Using PBEsol in VASP 6.6.1, we look for the pressure that brings the volume per atom of Al2CoNi (P4/mmm) to 11.42 Å³, allowing a tolerance of 0.02 Å³. Calculations are available only at the following settings: 0, 1.5, 3, 4.5 and 6 GPa.

Starting at 6 GPa, the result is 11.15 Å³.

The current value is too low, and the physics offers a clear guide here: pressure lowers the volume per atom. Following this, the search turns to 3 GPa, where the value is 11.32 Å³.

A linear estimate from the last two results places the target near 1.2 GPa. We therefore run at 1.5 GPa, the closest available setting, and obtain 11.41 Å³.

With the result now inside the tolerance, the search ends. It required three runs in all.